The goal was to find, among 9 crystals that contain chromium, a crystal with a density of 5.22 g/cm³, give or take 0.20 g/cm³. Candidates were calculated one by one with PBE in GPAW 26.7.0.

Before the search, the mean atomic mass was on hand for all candidates:

```
candidate,structure,mean atomic mass (u)
CrSb2,I4/mcm,98.51
TaCrC2,P-6,64.24
CrFeO3,R32,31.17
CrO2,P4_2/mnm,28.00
CrW4,R-3m,157.47
Cr2TeSe,P-3m1,77.64
Cr2O3,R-3c,30.40
CrAuS2,R3m,78.27
LiCrAsI,P3m1,65.19
```

For crystals that contain chromium, earlier results suggested that a higher mean atomic mass usually meant a higher density, so the search followed that lead.

CrO2 was calculated first. Its density came to 4.81 g/cm³.

With the result too low, the next pick was CrFeO3, whose mean atomic mass was higher at 31.17 u. It gave 5.19 g/cm³.

The match was close enough to 5.22 g/cm³, and the search among the crystals ended with this one.